Goal: find the strain along [001] under uniaxial stress at which the transverse strain of Ti4Si3Ge (Fmmm) equals 0.71 % to within 0.07 %. Method: r2SCAN calculations in GPAW. The available settings are -2.4, -1.2, +1.2 and +2.4 %. Values between them cannot be run.

The first run, at +1.2 %, gives -0.34 %. The next run uses -2.4 % and gives 0.73 %. This choice follows from two facts: the value so far is too low, and a crystal that is stretched in one direction usually shrinks across it. With 0.73 % at -2.4 %, the target of 0.71 % is met. Exactly 0.71 % would lie at about -2.33 %, by interpolation between the runs.